Which of these 10 films with (001) faces has an ionisation energy of 8.122 eV, within 0.100 eV? We find out by running HSE06@PBE in GPAW on one candidate at a time. We don't relax the structures in these runs. That step uses PBEsol, a different method, and happens first. We know the band gap of every candidate from earlier calculations. The table shows them.

| candidate | crystal structure | film | band gap (eV) |
|---|---|---|---|
| ZnO(001) | rock salt | 8.5 Å | 2.526 |
| PtI2(001) | P2_1/c | 6.8 Å | 0.846 |
| Si(001) | diamond | 21.8 Å, H-capped | 1.397 |
| Ge(001) | P4_32_12 | 10.5 Å, H-capped | 1.685 |
| SnSO(001) | P2_13 | 11.5 Å | 1.977 |
| CaSeO4(001) | I4_1/a | 11.6 Å | 5.504 |
| Ta2ZnO6(001) | C2 | 11.7 Å | 5.611 |
| Ca3Mg2Cl10(001) | – | 10 Å, Mg at the surface | 6.393 |
| TaAlO4(001) | C2/m | 12.3 Å | 5.821 |
| SrCaSi(001) | Pnma | 18.0 Å | 0.638 |

Here the band gap helps us. For films with (001) faces, earlier results show that a larger band gap mostly means a higher ionisation energy, so we pick candidates accordingly.

Our first calculation, for Ge(001), gives an ionisation energy of 5.312 eV. Too low. We move to a larger band gap and take Ta2ZnO6(001), whose band gap is 5.611 eV. It gives 7.349 eV. Since we're below the target, we try Ca3Mg2Cl10(001), with its larger band gap of 6.393 eV. It gives 8.525 eV. We take a linear estimate through the last two results: a band gap of about 6.125 eV. The best match left is TaAlO4(001), at 5.821 eV, which gives 8.122 eV. This crystal meets 8.122 eV, and we need to look no further.